The task is to find, among 10 sheets that contain tellurium, a crystal whose interlayer binding energy is 0.159 J/m², within 0.010 J/m². Each candidate is calculated in turn with LDA as implemented in GPAW 26.7.0.

As a starting point, the table below gives the layer spacing of each candidate, taken from earlier calculations.

```json
[
  {"candidate": "B2TeC", "form": "turned 180°, B over B", "layer spacing (Å)": 6.2009},
  {"candidate": "GaInTe2", "form": "parallel, Te over a hollow", "layer spacing (Å)": 8.4040},
  {"candidate": "MoTe2", "form": "turned 180°, Te over a hollow", "layer spacing (Å)": 7.1138},
  {"candidate": "WTeSe", "form": "parallel, Se over Te", "layer spacing (Å)": 7.4388},
  {"candidate": "Bi2Te2Se", "form": "turned 180°, Te over Te", "layer spacing (Å)": 10.9118},
  {"candidate": "BiAsTeSe2", "form": "parallel, Te over Bi", "layer spacing (Å)": 9.6425},
  {"candidate": "WTeS", "form": "parallel, S over W", "layer spacing (Å)": 6.4126},
  {"candidate": "Sb2TeSe2", "form": "turned 180°, Se over Se", "layer spacing (Å)": 9.6182},
  {"candidate": "HfTeS", "form": "turned 180°, Te over Te", "layer spacing (Å)": 6.2663},
  {"candidate": "CoTe2", "form": "turned 180°, Te over Te", "layer spacing (Å)": 5.8651}
]
```

Earlier results for sheets that contain tellurium show that those with a larger layer spacing mostly have a lower interlayer binding energy. This tendency guides the choice among the candidates.

For HfTeS, the first candidate, the interlayer binding energy comes out as 0.197 J/m². Because this is too high, the search moves to MoTe2, a crystal with a larger layer spacing of 7.1138 Å. Its result is 0.154 J/m². This value agrees with the target of 0.159 J/m² within the tolerance, so this crystal is the one looked for.